The search covers 12 crystals of space group R3m and looks for a band gap of 2.10 eV within 0.20 eV. Each candidate is calculated in turn with GLLB-SC in GPAW. Structure relaxation was done separately, with PBE. Each candidate is listed with its known mean atomic mass:

```
candidate   mean atomic mass (u)
SrZrO3                     45.37
SrTiSnPbO6                 55.74
ZnPbS2                     84.17
SrHfO3                     62.82
K4BeAsP                    38.76
MgHgSe2                    95.71
Ga2CS                      45.88
GaAlP2                     39.66
SnPbTeS                   121.39
SrTiO3                     36.70
Sc2O3                      27.58
CdHgS2                     94.28
```

Within crystals of space group R3m, candidates with a higher mean atomic mass have mostly shown a smaller band gap in earlier results, which directs the selection.

CdHgS2 comes first and gives 0.84 eV.

This is too low, so the next candidate has a lower mean atomic mass: ZnPbS2, with 84.17 u. It gives 2.01 eV.

With this crystal the target 2.10 eV is met, and the search ends after two runs.